The aim is to find the pressure that gives Ta3VS10 (P4mm) a density of 3.54 g/cm³, to within 0.01 g/cm³. Runs with PBE in VASP settle the question. Runs are available only at the following settings: 0, 1, 2, 3 and 4 GPa.

Starting at 3 GPa, the calculation gives 3.46 g/cm³. So far the result is too low. It is known that pressure raises the density, which points the search toward 4 GPa. That run gives 3.53 g/cm³. That is within the tolerance of the target, so the search ends after two runs in total.